**Finding the strain along [0001] under uniaxial stress that gives MoSe2 (R3m) a chosen band gap**

The question here is at which strain along [0001] under uniaxial stress the band gap of MoSe2 (R3m) reaches 0.815 eV, to within 0.009 eV. We answer it with rev-vdW-DF2 calculations in VASP. Only a fixed set of settings is available for the runs, namely -2, -1, 0, +1 and +2 %.

To start, we try -2 %, which gives 0.722 eV. With the starting setting at one extreme and its result too low, the remaining options all lay in one direction. Following that direction, 0 % was run next and gave 0.817 eV. The value is within the tolerance, which completes the search after two runs. For exactly 0.815 eV, interpolation between the runs points to roughly -0.04 %.